The minimum direct gap of RbKAu2 (Heusler) depends on the thickness of a film with (110) faces. The setting at which it reaches 1.157 eV, within 0.030 eV, is located here by calculations with PBE in VASP. It should be understood that results can be obtained solely at 5.8, 8.7, 11.6 and 14.5 Å.

The first run, at 14.5 Å, gives 0.618 eV.
The first run used a setting at one end of the available range, and its result was too low. Only settings on one side therefore remain, and the next run uses 11.6 Å, which gives 0.755 eV.
The last step went in the right direction but not far enough. The next run, at 8.7 Å, gives 0.997 eV.
Although the change moved toward the target, it fell short, so the search proceeds further, to 5.8 Å. The result there is 1.154 eV.
It agrees with the target of 1.157 eV within the tolerance, which concludes the search.

A complete list of the runs, arranged in the order in which they were made, is given below.

```
thickness (Å)	minimum direct gap (eV)
14.5	0.618
11.6	0.755
8.7	0.997
5.8	1.154
```